The question is which pressure gives ScAl3B2N6 (P3m1) a lattice parameter a of 2.98 Å, within 0.01 Å. It was answered by calculations with SevenNet-l3i5 in SevenNet 0.13.0. Calculations are available only at the following settings: 0, 4, 8 and 16 GPa.

The search begins at 0 GPa, which gives 3.02 Å. The value so far is too high. Since pressure usually shortens the lattice parameters, the next setting to try is 4 GPa, which gives 3.00 Å. A straight-line estimate through the last two runs lands at about 8.0 GPa. Since 8 GPa is the nearest available setting, that was run next, giving 2.98 Å. This is within the tolerance of the target, so the search stops here after three runs.